This section determines the thickness of a film with (110) faces at which the minimum direct gap of LiH (rock salt) equals 3.08 eV to within 0.02 eV, using WC calculations in FLEUR. Prior to these calculations, all structures were relaxed with PBE. Calculations can be carried out only at 5.7, 8.5, 11.4 and 14.2 Å.

The initial run is made at 14.2 Å and yields 2.90 eV. The search began at an extreme of the available settings. The value obtained there was too low, which leaves only settings on one side. Of these, 11.4 Å is taken next and gives 2.93 eV. The change was in the right direction but insufficient, so the next run is made further on, at 8.5 Å. It yields 3.07 eV. This value meets the target of 3.08 eV within the tolerance, and no further run is needed.

All runs discussed in this section are summarised in the table below, in the order of execution.

```
thickness (Å)  minimum direct gap (eV)
14.2                              2.90
11.4                              2.93
8.5                               3.07
```